## Determination of the biaxial strain in the (0001) plane at which ZnHgS2 (P3m1) attains a prescribed band gap

The biaxial strain in the (0001) plane at which the band gap of ZnHgS2 (P3m1) attains 0.351 eV, to within 0.005 eV, is to be determined. For this purpose, calculations are carried out with PBE using GPAW 26.7.0 with local orbitals. The geometries had been obtained in advance by relaxation with LDA. The settings open to calculation are restricted to -1.6, -0.8, 0, +0.8 and +1.6 %.

The starting point is -1.6 %, for which 0.243 eV is found.

The first run was made at the outermost setting available, and the value it gave lies below the target. Only settings on one side therefore remain, and the next run is made at 0 %, which gives 0.314 eV.

If the last two runs are joined by a straight line, the target is reached at about +0.83 %. The nearest setting that can be used is +0.8 %, where the value is 0.336 eV.

A straight line through the last two runs reaches the target at about +1.35 %. The nearest available setting is +1.6 %, which gives 0.351 eV.

With this result the target of 0.351 eV is reached within the tolerance, and the search is ended.